# Going through crystals that contain zinc to hit a chosen formation energy

Here we have 14 crystals that contain zinc, and we want the one whose formation energy is -0.628 eV/atom, within 0.070 eV/atom. We'll compute formation energy candidate by candidate with PBE in Quantum ESPRESSO.

We start from the mean atomic mass of each candidate, which is already known:

```
candidate       structure  mean atomic mass (u)
Zn3Al2GaIn3O12         Cm                  40.8
Zn4SiSnO8           F-43m                  38.3
Sc2ZnO4               R3m                  31.3
Mn2ZnCdS4              Pm                  52.0
Zn2GeO3                C2                  41.9
ZnO              wurtzite                  40.7
MgZnCd2Se4            I-4                  78.8
ZnF2                 Pbcn                  34.5
Mg4ZnS5              C2/m                  32.3
ZnNi3Si             Pm-3m                  53.9
Ba2Zn3PbO6             C2                  64.5
MgZn3O4              P3m1                  35.6
ZnAl3Pt12          P4/mmm                 155.5
ZnAgP2HO7             P-1                  29.0
```

Looking at earlier results for crystals that contain zinc, we see that a higher mean atomic mass usually comes with a higher formation energy. That tells us where to look.

We begin with Sc2ZnO4 and get a formation energy of -2.845 eV/atom. Too low. Next is ZnAl3Pt12, whose mean atomic mass is higher at 155.5 u, and it gives -0.589 eV/atom. That matches the target of -0.628 eV/atom within the tolerance, so this crystal is the one we wanted.